# Density of crystals of three elements: search for a target value

Which of 12 crystals of three elements has a density of 8.93 g/cm³, within 0.30 g/cm³? Candidates were calculated one at a time with PET-OMat-S in UPET. The candidates, with their mean atomic mass as already known:

| candidate | structure | mean atomic mass (u) |
|---|---|---|
| Ti2FeS4 | spinel | 39.97 |
| La2CoO4 | I4/mmm | 57.25 |
| In2Ni2Pd | P3m1 | 90.69 |
| Co2Pd2N | P4/mmm | 68.94 |
| TaVS5 | I4mm | 56.03 |
| RbBSe3 | P2_1/c | 66.64 |
| ZrNbF6 | Fm-3m | 37.26 |
| Cr2CuSe4 | spinel | 69.06 |
| NaLiCl2 | R-3m | 25.21 |
| Ti2TaW3 | P3m1 | 138.03 |
| Nb2VSn | Ama2 | 88.87 |
| LaNiAg | P-62m | 101.82 |

Earlier results for crystals of three elements showed that those with a higher mean atomic mass mostly had a higher density. This guided the choice of candidates.

The calculation for NaLiCl2, taken first, gave 2.09 g/cm³. The result was too low. Next came Nb2VSn, with a higher mean atomic mass of 88.87 u, which gave 8.27 g/cm³. From the last two results, a linear estimate placed the target near a mean atomic mass of 95.67 u. The candidate closest to this, In2Ni2Pd with 90.69 u, gave 8.89 g/cm³. The crystal sought had been found, after three runs.